We ask at which biaxial strain in the (100) plane the strain normal to the plane of WP2 (Cmc2_1) reaches 0.7 %, within 0.1 %, and answer this with HSEsol+SOC calculations in the unnamed code. It should be kept in mind that the calculations were restricted to -2, -1, +1 and +2 %.

At +2 %, the initial run returns -1.2 %. The current value is too low, and the physics offers a clear guide here: a crystal that is stretched in a plane usually gets thinner across it. Following this, the search turns to +1 %, where the value is -0.6 %. A straight line through the last two runs reaches the target at about -1.2 %. The nearest available setting is -1 %, which gives 0.7 %. With the result now inside the tolerance, the search ends. It required three runs in all.